**The band gap of crystals with the wurtzite structure and a search for a set value**

Which of 9 crystals with the wurtzite structure has a band gap of 10.91 eV, within 0.20 eV? The band gap is calculated with HISS in the unnamed plane-wave code, one candidate at a time.

Earlier calculations give the volume per atom of each candidate:

\begin{tabular}{lr}
\hline
candidate & volume per atom (Å³) \\
\hline
BN & 5.764 \\
CdO & 15.998 \\
BeO & 6.760 \\
BP & 11.460 \\
ZnS & 19.600 \\
BAs & 13.393 \\
HgSe & 28.847 \\
CdSe & 28.504 \\
MgS & 22.511 \\
\hline
\end{tabular}

Earlier results hold a useful trend for crystals with the wurtzite structure. Their band gaps mostly fall as their volumes per atom rise, so a larger volume per atom points to a smaller band gap, and this guides the choice. The calculation for MgS, the first candidate, gives 5.13 eV. Below the target: the next choice is BeO, with a smaller volume per atom of 6.760 Å³, giving 11.00 eV. The match is within the tolerance, so the search over crystals is complete.